### How the biaxial strain in the (0001) plane was adjusted to set the in-plane stress of HgPbO3 (R32)

The task was to find the biaxial strain in the (0001) plane that brought the in-plane stress of HgPbO3 (R32) to −1.6 GPa, within 0.4 GPa. Each run was a PET-OMAD-S calculation done in UPET. We restricted ourselves to -2, -1, +1 and +2 %, because no calculations could be carried out at any other setting.

We started at +2 % and got 4.3 GPa. At this point the value was too high. We knew that more stretching needs more tensile stress, so we chose +1 % as the next setting, on the side that this pointed to. It gave 2.2 GPa.

A linear estimate from the last two runs put the target near −0.8 %. We used −1 %, the closest setting we could take, and obtained −1.7 GPa. The value lay within the tolerance, and the search was complete after three runs.